At which biaxial strain in the (0001) plane does the volume per atom of SiGe (P3m1) reach 22.0 Å³, within 0.1 Å³? I answer this with PBEsol calculations in VASP 6.6.1. I can run calculations only at the following settings: -0.8, 0, +0.8 and +1.6 %.

At -0.8 %, the result is 21.2 Å³.

My current result is too low, and stretching a crystal usually gives it more volume. I therefore chose 0 % and obtained 21.4 Å³.

The last step went the right way but not far enough, so I go on to +1.6 %. It gives 22.0 Å³.

The value is close enough to 22.0 Å³, so I end the search after three runs.